At which thickness of a film with (110) faces does the density of states near the Fermi level of CoPt (P4/mmm) come to 1.28 states/eV per atom, within 0.02 states/eV per atom? I settle this with PBEsol calculations in VASP 6.6.1. The set of settings I can compute is fixed to 5.6, 7.5, 9.4 and 11.3 Å, and no other setting can be checked.

At 9.4 Å, the first calculation yields 1.43 states/eV per atom. The value is above the target, and one run does not show the direction. A second run at 5.6 Å gives 1.72 states/eV per atom. I reverse the direction and run at 11.3 Å. It yields 1.28 states/eV per atom. This is within the tolerance, so I stop here.

All runs described so far are summarized below in the order in which I carried them out.

| thickness (Å) | DOS within 0.2 eV of the Fermi level (states/eV per atom) |
|---|---|
| 9.4 | 1.43 |
| 5.6 | 1.72 |
| 11.3 | 1.28 |